## Finding a crystal with a specified density among crystals of space group P6_3/mmc

Among 9 crystals of space group P6_3/mmc, we seek one with a density of 12.67 g/cm³ within 0.40 g/cm³. The calculations use r2SCAN as implemented in VASP, one candidate at a time.

The table below lists the known mean atomic mass of each candidate.

\begin{tabular}{lr}
\hline
candidate & mean atomic mass (u) \\
\hline
NaNbSe2 & 68.46 \\
Hf3C2 & 111.90 \\
Ti2GeC & 45.09 \\
Hf2Ti2AlN3 & 65.21 \\
Li3Sb & 35.65 \\
AlW2C & 101.67 \\
Hf2SN2 & 83.41 \\
NaB & 16.90 \\
Zr2TeN2 & 67.61 \\
\hline
\end{tabular}

The choice of candidates follows a trend in earlier results for crystals of space group P6_3/mmc. There, a higher mean atomic mass mostly comes with a higher density.

We compute NaB first and obtain 1.87 g/cm³. The result is too low. We therefore pick a crystal with a higher mean atomic mass: AlW2C, at 101.67 u. It gives 12.81 g/cm³. This lies within the tolerance, so this crystal is the one looked for.